Finding the strain along [010] under uniaxial stress that gives FeCoNiPd (Pmmm) a chosen transverse strain

The question here is at which strain along [010] under uniaxial stress the transverse strain of FeCoNiPd (Pmmm) reaches 1.305 %, to within 0.100 %. We answer it with PBEsol calculations in VASP 6.6.1. The calculations can only be run at the following settings: -3, -1.5, +1.5 and +3 %.

Our first calculation is at -1.5 %. The result is 0.601 %.

The result so far is too low. Since a crystal that is stretched in one direction usually shrinks across it, the next setting should lie on the side that corrects this, so we ran -3 %, which gave 1.253 %.

That is close enough to the target of 1.305 %, and no further runs were needed. In total the search took two runs.